Goal: the biaxial strain in the (001) plane that brings the mean nearest-neighbour distance of HfTiSi2 (Pmc2_1) to 2.599 Å, within 0.003 Å. Each run is a calculation with PET-OMat-S in UPET 0.3.1. Runs are possible only at the following settings: 0, +1.5, +3 and +4.5 %.

The first run, at +1.5 %, gives 2.558 Å. So far the result is too low. It is known that stretching a crystal usually moves its atoms apart. That points to +3 % as the next setting, and it gives 2.580 Å. Linearly, the last two runs point to about +4.3 %. The run at +4.5 %, as close as the settings allow, gives 2.599 Å. That is close enough to the target of 2.599 Å, and the search stops after three runs.

For reference, here are all of these runs in the order they were carried out.

| strain (%) | mean nearest-neighbour distance (Å) |
|---|---|
| 1.5 | 2.558 |
| 3 | 2.580 |
| 4.5 | 2.599 |